### Picking one of the crystals that contain molybdenum by its mean nearest-neighbour distance

The search covers 16 crystals that contain molybdenum, looking for a mean nearest-neighbour distance of 2.355 Å within 0.020 Å. I calculated the mean nearest-neighbour distance for one candidate at a time, with r2SCAN in the unnamed plane-wave code.

For each candidate, the mean atomic mass is already known, as listed below.

<table>
<tr><th>candidate</th><th>structure</th><th>mean atomic mass (u)</th></tr>
<tr><td>TiMoSi</td><td>P3m1</td><td>57.3</td></tr>
<tr><td>WMoO6</td><td>P4/mmm</td><td>47.0</td></tr>
<tr><td>VNi4Mo</td><td>Pmmm</td><td>63.6</td></tr>
<tr><td>VNi4Mo</td><td>Pmmn</td><td>63.6</td></tr>
<tr><td>Nb2Co3Mo</td><td>R-3m</td><td>76.4</td></tr>
<tr><td>NbMoN2</td><td>Pmm2</td><td>54.2</td></tr>
<tr><td>TaMo3</td><td>Fm-3m</td><td>117.2</td></tr>
<tr><td>AlWMoC</td><td>P3m1</td><td>79.7</td></tr>
<tr><td>Hf3Al2MoN2</td><td>P3m1</td><td>89.2</td></tr>
<tr><td>PtIrWMo</td><td>Pmmm</td><td>166.8</td></tr>
<tr><td>CuRhMo2</td><td>P4mm</td><td>89.6</td></tr>
<tr><td>Ir3Mo</td><td>P6_3/mmc</td><td>168.2</td></tr>
<tr><td>TaMo2</td><td>P4/mmm</td><td>124.3</td></tr>
<tr><td>CoMoSi4</td><td>P4/mmm</td><td>44.5</td></tr>
<tr><td>Ba2ZnMoO6</td><td>Fm-3m</td><td>53.2</td></tr>
<tr><td>ZrTa2MoSi2</td><td>Fmm2</td><td>100.9</td></tr>
</table>

Among crystals that contain molybdenum, a higher mean atomic mass has mostly gone with a larger mean nearest-neighbour distance in earlier results. I used that to guide the choice.

1. For the first run I took TaMo2, and the result is 2.754 Å.
2. Too high, so the next choice is a crystal whose mean atomic mass is lower. That is TiMoSi, at 57.3 u, and it comes out at 2.515 Å.
3. The value is too high. Going to a lower mean atomic mass leads to CoMoSi4 at 44.5 u, which gives 2.343 Å.

This is close enough to the target of 2.355 Å, so the search ends here, after three runs.